Target: a density of 5.592 g/cm³ for Sc2Ge2Te5 (P-3m1), within 0.004 g/cm³, to be reached by adjusting the strain along [0001] under uniaxial stress. Runs use rev-vdW-DF2 in VASP 6.6.1. Possible settings: -0.75, 0, +0.75 and +1.5 % only.

Run one is at -0.75 % and gives 5.672 g/cm³. Next run: +0.75 %, chosen because the value is too high and stretching a crystal usually lowers its density. It gives 5.619 g/cm³. Drawing a straight line through the last two results puts the target near +1.51 %. Next run at +1.5 %, the nearest available, gives 5.591 g/cm³. This is within the tolerance, so the search ends.